A band gap of 1.4 eV is wanted, within 0.2 eV. The candidates are 10 crystals with the zinc-blende structure. Each is calculated in turn, with PW91 in GPAW 26.7.0. The crystal structures were relaxed beforehand with PBEsol. This is a different method. Known values of mean atomic mass are given for all candidates in the following table.

\begin{tabular}{lr}
\hline
candidate & mean atomic mass (u) \\
\hline
CdO & 64 \\
BP & 21 \\
BN & 12 \\
CdS & 72 \\
BeO & 13 \\
CdTe & 120 \\
CoGe & 66 \\
BSb & 66 \\
BAs & 43 \\
MgO & 20 \\
\hline
\end{tabular}

Among crystals with the zinc-blende structure, a higher mean atomic mass has mostly been found together with a smaller band gap. The choice of candidates is guided by this. First, MgO is calculated. The result is 3.7 eV. The value is too high. The next candidate, BAs, has a higher mean atomic mass (43 u). For it, 1.3 eV is obtained. With this crystal, the search is complete after two runs.